Finding a crystal with a chosen band gap among crystals that contain aluminium

We search 10 crystals that contain aluminium for a band gap of 1.214 eV, within 0.090 eV. Each candidate needs its own calculation. These use PBEsol in GPAW 26.7.0 with local orbitals. For all candidates, the mean atomic mass is known in advance. It is listed below.

```json
[
  {"candidate": "Al2Ga5InP8", "structure": "Cm", "mean atomic mass (u)": 47.8},
  {"candidate": "AlFe2Mo", "structure": "I4/mmm", "mean atomic mass (u)": 58.7},
  {"candidate": "Al2Ga5InAs8", "structure": "Cm", "mean atomic mass (u)": 69.8},
  {"candidate": "Al2Ga5InSb8", "structure": "Cm", "mean atomic mass (u)": 93.2},
  {"candidate": "Zn3Al3As2PS3", "structure": "Cm", "mean atomic mass (u)": 46.2},
  {"candidate": "AlIn2As2P", "structure": "P3m1", "mean atomic mass (u)": 72.9},
  {"candidate": "Al2B2SbP3", "structure": "Cm", "mean atomic mass (u)": 36.3},
  {"candidate": "Al4Sb2AsP", "structure": "I-4", "mean atomic mass (u)": 57.2},
  {"candidate": "ScAl2F9", "structure": "P4/mmm", "mean atomic mass (u)": 22.5},
  {"candidate": "AlH3", "structure": "R-3c", "mean atomic mass (u)": 7.5}
]
```

Earlier data on crystals that contain aluminium help here. In these, the band gap is mostly smaller where the mean atomic mass is higher. This tells us which candidate to try.

1. Al2Ga5InSb8 is calculated first. Its band gap is 0.000 eV.
2. The last result is too low. We therefore try AlIn2As2P, whose mean atomic mass of 72.9 u is lower. This gives 0.497 eV.
3. A straight line through the last two results puts the target at a mean atomic mass of about 43.6 u. Of the remaining candidates, Zn3Al3As2PS3 comes nearest, with 46.2 u. It gives 1.457 eV.
4. A linear estimate from the last two results points to a mean atomic mass near 53.0 u. The closest remaining candidate is Al4Sb2AsP (57.2 u). The result is 1.115 eV.
5. Too low. We move to a lower mean atomic mass and choose Al2Ga5InP8 (47.8 u). The result is 1.248 eV.

The tolerance is met. We have found the crystal we were looking for.